Here the task is to find, among 10 crystals of space group Pm, a crystal whose minimum direct gap is 1.97 eV, with a tolerance of 0.03 eV. Each candidate is calculated separately with GLLB-SC, running GPAW. For the structures I relied on a prior relaxation with PBE+D3(BJ), a separate method from the one behind these numbers.

Each candidate comes with a known mean atomic mass, given in this table.

```
candidate    mean atomic mass (u)
Sn2Se3S                     84.40
Bi2Sb2Te5Se                137.85
PtSnSeS3                    81.49
W4SeS7                      86.56
W3MoTe3Se5                 118.76
ZrHfSeS3                    74.14
WMoS4                       68.01
HfSeS                       96.51
MoSeS                       68.99
W2SeS3                      90.47
```

Within crystals of space group Pm, earlier results point to a trend: the mean atomic mass and the minimum direct gap mostly move in opposite directions. I choose the next candidate with this in mind.

Starting with MoSeS, I get 1.68 eV.

Since the value lies below the target, I choose a crystal with a lower mean atomic mass. This is WMoS4 (68.01 u), which gives 1.97 eV.

That meets the target 1.97 eV within the tolerance, so the search ends with this crystal.